**Selection of crystals of space group Immm by density**

This memo describes a search among 8 crystals of space group Immm for one with a density of 6.5 g/cm³, within 0.1 g/cm³. Candidates are calculated one by one with PBEsol in the unnamed plane-wave code. The table below lists the known mean atomic mass for each candidate.

```
candidate   mean atomic mass (u)
Mg3Te2Se                      68
Sc2Se3                        65
Mn5CoSn6                      87
Y3In2N5                       57
SiGeSn6O16                    45
Y3Ga8                         75
Mg3RuC4                       28
Lu2AlSi2                      87
```

The selection relies on a trend seen in earlier results for crystals of space group Immm: those with a higher mean atomic mass mostly have a higher density.

1. A first calculation, for Mg3Te2Se, gives 4.7 g/cm³.
2. Since the result falls short of the target, the next candidate should have a higher mean atomic mass. This is Mn5CoSn6 (87 u), which gives 8.2 g/cm³.
3. Using a linear estimate from the last two results, the target corresponds to a mean atomic mass of about 78 u. Y3Ga8 is closest with 75 u, and its calculation yields 6.4 g/cm³.

This crystal matches the target of 6.5 g/cm³ within the tolerance. The search ends after three runs.